This search determined the pressure at which the density of CdSe (wurtzite) equalled 5.96 g/cm³ within 0.02 g/cm³, using Stillinger-Weber in LAMMPS 22 Jul 2025. Only the settings 0, 1, 2 and 3 GPa were open to calculation.

At 0 GPa, the starting point, the result was 5.74 g/cm³. The value so far was too low. Since pressure raises the density, the next run used 1 GPa, which gave 5.85 g/cm³. A straight line through the last two runs reached the target at about 2.0 GPa. The nearest available setting, 2 GPa, gave 5.95 g/cm³. This lay within the tolerance, and no further settings were tried.